### Share of Ge replaced by Si and the mean nearest-neighbour distance of Ti2WGe6 (C222)

We search for the share of Ge replaced by Si that brings the mean nearest-neighbour distance of Ti2WGe6 (C222) to 2.533 Å within 0.002 Å, using PBEsol in VASP. We can run calculations only at 0, 33.3, 50, 83.3 and 100 %.

The first run, at 33.3 %, gives 2.583 Å.

That lies above the target. One run cannot show which way to move, so the next run goes to 0 % and gives 2.626 Å.

The straight line through the two latest runs hits the target at about 72 %. We take 83.3 %, the nearest setting, and obtain 2.534 Å.

That result meets the tolerance, and the search ends after three runs.